Task: find the strain along [0001] under uniaxial stress that gave Ta2W4Mo (R-3m) a mean nearest-neighbour distance of 2.7324 Å, to within 0.0030 Å. The calculations were done with EAM in LAMMPS 22 Jul 2025. Calculations were limited to the settings -2.4, -1.2, 0, +1.2 and +2.4 %.

We began at -1.2 % and obtained 2.7087 Å. At this stage the value was too low. It is known that stretching a crystal usually moves its atoms apart. The search therefore continued with +1.2 %, and the result was 2.7441 Å. From the last two runs, a linear estimate put the target at about +0.4 %. The nearest setting we could use was 0 %. It gave 2.7323 Å. This was within the tolerance of the target, and the search ended after three runs.